At which biaxial strain in the (001) plane does the volume per atom of HfTiVN3 (I4mm) reach 9.94 Å³, within 0.02 Å³? Calculations with PBEsol in VASP answer this. The data set covers -1, -0.5, 0, +0.5 and +1 % and no other settings.

First run: at 0 %, 9.89 Å³.

The current value is too low. The next setting is +0.5 %, because stretching a crystal usually gives it more volume. The result is 9.97 Å³. The search ends without a match. The target, 9.94 Å³, falls between the results for 0 % and +0.5 %. These are neighbouring settings, but neither is close enough. +0.5 % comes closest, at 9.97 Å³. Linear interpolation puts the target near +0.31 %.